**Tuning of the volume per atom of YIn3 (Cu3Au type) by pressure**

The pressure at which the volume per atom of YIn3 (Cu3Au type) reaches 22.98 Å³ within 0.10 Å³ is sought. It is determined by PET-OMAD-S calculations with UPET. Only 0, 2, 4, 6 and 8 GPa are supported as settings for new runs.

A first run is made at 0 GPa, giving 23.75 Å³. It is known that pressure lowers the volume per atom. With the current value too high, 4 GPa was therefore chosen next, and 22.44 Å³ was obtained. A linear estimate from the last two runs puts the target near 2.4 GPa. At 2 GPa, the closest setting available, 23.04 Å³ is obtained. This result lies within the tolerance of the target value, so no further runs were made.